We search 12 crystals that contain indium for a minimum direct gap of 3.116 eV within 0.100 eV, calculating each candidate separately with r2SCAN in the unnamed code.

From earlier calculations, the mean nearest-neighbour distance of every candidate is known:

| candidate | structure | mean nearest-neighbour distance (Å) |
|---|---|---|
| In2Cu2SeS3 | C2 | 2.37 |
| LiInO2 | I4_1/amd | 2.17 |
| Ba2YInTe5 | Cmc2_1 | 3.03 |
| InCuTe2 | P-4m2 | 2.65 |
| GaIn3P4 | Pmm2 | 2.46 |
| NbInO4 | P2/c | 1.95 |
| Al2In2SbAs3 | Amm2 | 2.55 |
| InAlN2 | C2/m | 2.10 |
| GaIn2As3 | Imm2 | 2.52 |
| In3Ru | P4_2/mnm | 2.67 |
| InBiO3 | R3c | 2.15 |
| InBiC3N6 | R3c | 1.42 |

The search draws on a trend from earlier results: crystals that contain indium with a larger mean nearest-neighbour distance mostly have a smaller minimum direct gap. First, we calculate In2Cu2SeS3 and obtain 0.289 eV. Since the value is too low, we move to a smaller mean nearest-neighbour distance and calculate InBiC3N6 (1.42 Å), which yields 3.101 eV. That matches the target of 3.116 eV within the tolerance, and the search ends after two runs.